Among 11 crystals that contain phosphorus, which reaches a band gap of 1.43 eV to within 0.05 eV? GPAW 26.7.0 calculations with TASK, one candidate at a time, will tell. Geometries come from an earlier relaxation with r2SCAN. The candidates and their known mean atomic mass:

| candidate | structure | mean atomic mass (u) |
|---|---|---|
| GaP | wurtzite | 50.3 |
| Al3InP4 | Amm2 | 40.0 |
| BP | zinc blende | 20.9 |
| Ag3PSe4 | Pmn2_1 | 83.8 |
| AgP2 | P2_1/c | 56.6 |
| Na2Mg2SbP | P4mm | 41.2 |
| Ga2AsP | Cm | 61.3 |
| AlP | P4_2/mnm | 29.0 |
| Al3InP4 | I-42m | 40.0 |
| AlP | wurtzite | 29.0 |
| AlIn2As2P | Imm2 | 72.9 |

Earlier results for crystals that contain phosphorus show that those with a higher mean atomic mass mostly have a smaller band gap. This guides the choice of candidates. First run: AlP (P4_2/mnm), giving 2.76 eV. The result is above the target. We move to a higher mean atomic mass and take Ag3PSe4 (83.8 u), which gives 1.46 eV. This crystal matches the target value 1.43 eV, so the search stops after two runs.